Using revPBE in GPAW, we work through 9 crystals that contain cobalt, one at a time, in search of a formation energy of −0.21 eV/atom within 0.02 eV/atom. Earlier calculations give the mean nearest-neighbour distance of each candidate, as the following table lists.

| candidate | mean nearest-neighbour distance (Å) |
|---|---|
| InFeCo2 (Heusler) | 2.6064 |
| Co2PtSi6 (I4/mmm) | 2.3521 |
| CoNi2Sn (F-43m) | 2.5887 |
| Co2NiSi6 (I4/mmm) | 2.3283 |
| AlFeCo2 (Heusler) | 2.4879 |
| MgFeCo2 (Heusler) | 2.5422 |
| CoSi (P2_13) | 2.3323 |
| Al2Co (CdI2 type) | 2.4782 |
| CoAuSe2 (R3m) | 2.3348 |

Earlier results for crystals that contain cobalt show that those with a larger mean nearest-neighbour distance mostly have a higher formation energy. This guides the choice of candidates.

We begin with InFeCo2, which gives 0.06 eV/atom. Since the result is too high, the next candidate has a smaller mean nearest-neighbour distance. We choose Al2Co (2.4782 Å) and obtain −0.20 eV/atom. The value lies within the tolerance, so this is the crystal in question and no further candidates need checking.